The task is to find out at which shear strain between [1-100] and [11-20] the mean nearest-neighbour distance of GaInSbP (P3m1) equals 2.5409 Å, within 0.0007 Å, using calculations with PET-OMAD-S in UPET 0.3.1. The available settings are 0, +1.5, +3 and +4.5 %, and runs can only be done at these values.

At +4.5 %, the first calculation gives 2.5320 Å. Here is what we know so far: the first run used the end of the range, and its value is too low. The remaining settings all lie on one side of it. Trying +1.5 % next, we get 2.5409 Å. We have hit the target of 2.5409 Å closely enough, so no more runs are needed. In total the search took two runs.